## Finding the share of In replaced by Ga that gives InSb (zinc blende) a set density

Target: a density of 5.53 g/cm³ for InSb (zinc blende), within 0.01 g/cm³. Calculations with WC in SIESTA search over share of In replaced by Ga. Available settings for runs: 0, 25, 50, 75 and 100 %, and none in between.

Run one: 25 %, with 5.56 g/cm³.

Too high so far. With a single run the direction is unknown, so 50 % is tried next: 5.53 g/cm³.

That meets the target of 5.53 g/cm³ within tolerance. The search stops here, after two runs.